Using VASP with PBEsol, we search for the biaxial strain in the (001) plane at which the effective electron mass of CsCuCl3 (C222_1) comes to 3.3 mₑ within 0.1 mₑ. We can run calculations at -1, -0.5, 0 and +0.5 %, and at no other settings.

The first run, at 0 %, gives 3.6 mₑ. Since the result is too high and the direction is not yet known, a second run at -1 % is needed. It yields 3.3 mₑ. Since this lies within the tolerance, no further runs are needed.